A search of crystals that contain lithium for a chosen effective electron mass

The aim is to identify, among 11 crystals that contain lithium, a crystal with an effective electron mass of 0.45 mₑ within 0.03 mₑ, calculating the effective electron mass of one candidate after another with PBE+D4 in CP2K 2026.2. The following table gives, for each candidate, the band gap obtained in earlier calculations.

\begin{tabular}{lr}
\hline
candidate & band gap (eV) \\
\hline
NaLiAg8Cl10 (P-1) & 1.285 \\
LiCl (rock salt) & 6.463 \\
LiPH2O2 (C2/m) & 5.384 \\
LiAlO2 (R-3m) & 6.404 \\
NaLiC2 (Imm2) & 3.689 \\
K4LiGaF8 (C2/m) & 4.670 \\
Li2CdSiSe4 (I-4) & 2.402 \\
KLi6BiO6 (R-3m) & 1.453 \\
Li4SeS (R-3m) & 3.314 \\
Li2S (antifluorite) & 3.367 \\
K4LiInF8 (C2/m) & 3.905 \\
\hline
\end{tabular}

Earlier results for crystals that contain lithium point to a tendency for the effective electron mass to be larger when the band gap is larger, and the search makes use of this.

First to be calculated is LiAlO2, which comes out at 0.51 mₑ.

Since the result lies above the target, the next candidate should have a smaller band gap. The crystal LiPH2O2, with 5.384 eV, gives 1.02 mₑ.

The result for LiPH2O2 moved away from the target, against the rule of thumb, so the band gap is clearly not all that counts. The search continues nonetheless. To bring the result down, a crystal with a smaller band gap is needed, and Li2CdSiSe4, with a band gap of 2.402 eV, gives 0.26 mₑ.

Following a straight line through the last two results, the target should lie at a band gap of about 3.147 eV. The nearest candidate still available is Li4SeS, with 3.314 eV, and it gives 0.43 mₑ.

With this the result falls inside the tolerance, which identifies the crystal that was looked for.